# The minimum direct gap of crystals of four elements and a search for a set value

Among 10 crystals of four elements, we search for a minimum direct gap of 1.86 eV, with a tolerance of 0.10 eV. The minimum direct gap is calculated for one candidate after another, with HSE06 in the unnamed code.

Below is the formation energy of each candidate. These numbers are from earlier calculations.

| candidate | formation energy (eV/atom) |
|---|---|
| LuScTa2O8 (I-4m2) | -3.1601 |
| ZnAlPS (R3m) | -0.8606 |
| Mg2AlAgS4 (I-42m) | -1.2492 |
| Ga3CuP2Se2 (P-4m2) | -0.5686 |
| Cd2Ge2AsP3 (C2) | -0.1617 |
| ZnAl4As4Se (R3m) | -0.6720 |
| ZnAlCuSe3 (Cm) | -0.8179 |
| Al2Ga3SbP4 (R3m) | -0.4944 |
| Bi4TeSO4 (Cmmm) | -0.8303 |
| Ba2AgSbO6 (I4/m) | -1.6708 |

Among crystals of four elements, a higher formation energy mostly goes with a smaller minimum direct gap. This is known from earlier results. It guided my choice.

1. The first candidate is LuScTa2O8. Its minimum direct gap comes out as 5.75 eV.
2. This is too high. So we pick a crystal with a higher formation energy: Bi4TeSO4, with -0.8303 eV/atom. It gives 1.82 eV.

This result is within the tolerance, so the search is over. This is the crystal we wanted.